### Which pressure gives Li8HfO6 (R-3) the minimum direct gap I want

To find the pressure at which the minimum direct gap of Li8HfO6 (R-3) comes to 7.802 eV, give or take 0.020 eV, I did a series of HSE06@PBE runs in GPAW 26.7.0. The crystal structures were relaxed with PBEsol before these calculations. Runs are possible at 0, 3, 6, 9 and 12 GPa and at no other settings.

Starting at 0 GPa, I get 7.436 eV. Since the starting setting was already an extreme one and the result was too low, I could only move in one direction. The next run, with 3 GPa, gives 7.676 eV. That step went the right way but not far enough, so I went further, to 9 GPa. It gives 7.793 eV. That is close enough to 7.802 eV, so I ended the search here.